There are 10 crystals that contain antimony to choose from, and the goal is an estimated Vickers hardness of 3.6 GPa within 0.1 GPa. Candidates are calculated in turn with MACE-MPA-0 in MACE 0.3.16. Earlier calculations already provide the bulk modulus of all candidates:

```
candidate           bulk modulus (GPa)
AlGa3InSbAs4 (Cm)                55.64
Al2Ga2Sb3P (Amm2)                53.89
AlIn3SbAs3 (R3m)                 52.22
Al2B2SbP3 (Fmm2)                 87.13
InAlSb2 (R3m)                    44.54
Al3GaSb2As2 (Amm2)               58.23
Al2B3Sb5 (C2)                    78.44
Ga3SbAsP (P3m1)                  58.81
Ga3SbP2 (P3m1)                   64.60
GaInSbP (Pmm2)                   52.79
```

Earlier results for crystals that contain antimony show that those with a higher bulk modulus mostly have a higher estimated Vickers hardness. That guides the choice of the next candidate.

For AlIn3SbAs3, the first candidate, the result is 3.3 GPa.

That is too low, so the next pick has a higher bulk modulus: Al3GaSb2As2, with 58.23 GPa. It gives 4.3 GPa.

Drawing a straight line through the last two results gives a bulk modulus of roughly 54.02 GPa. The closest remaining match is Al2Ga2Sb3P at 53.89 GPa, with a result of 4.1 GPa.

That is too high, so the next pick has a lower bulk modulus: GaInSbP, with 52.79 GPa. It gives 3.6 GPa.

The search ends with GaInSbP, whose value of 3.6 GPa is within tolerance. It took four runs.